We are looking among 10 crystals of four elements for one with an effective hole mass of 2.40 mₑ, give or take 0.05 mₑ. Each candidate is calculated separately with PBEsol in the unnamed code.

Earlier calculations provide the band gap for every candidate, listed in the following table.

```
candidate,structure,band gap (eV)
Ac4Br3ClO4,I4mm,4.03
AlIn3AsP3,Cm,0.89
Zn4SiGe3O12,R3,2.06
Mg2Cd3Sn3O8,C2,0.80
AlGa5As3P3,Pm,1.13
GaCd2AgSe4,I-42m,0.32
Ga2Cu2SeS3,C2,0.63
BaNa3Sr2P3,Amm2,1.19
InAg2BS4,I-4,0.96
SiGeSn2O8,Cmm2,1.46
```

For crystals of four elements, earlier results point to a pattern: when the band gap is larger, the effective hole mass is mostly larger as well. We choose candidates with that in mind.

1. The first calculation, for SiGeSn2O8, gives an effective hole mass of 1.47 mₑ.
2. Below the target, so a larger band gap is next: Zn4SiGe3O12 with 2.06 eV. Result: 2.37 mₑ.

So this crystal is the one we were looking for.